### Finding the biaxial strain in the (001) plane that gives Si7Ge3 (Imm2) a chosen density

Calculations with Tersoff in LAMMPS 22 Jul 2025 are used to find the biaxial strain in the (001) plane at which the density of Si7Ge3 (Imm2) comes to 3.369 g/cm³, within 0.008 g/cm³. Runs are possible at -1.5, 0, +1.5 and +3 %, and not at any setting in between.

The search starts at 0 %, with a result of 3.314 g/cm³. Here the value is too low, and stretching a crystal usually lowers its density. This points to −1.5 % as the next setting, which yields 3.369 g/cm³. This meets the target of 3.369 g/cm³ within the tolerance, and no further runs are needed.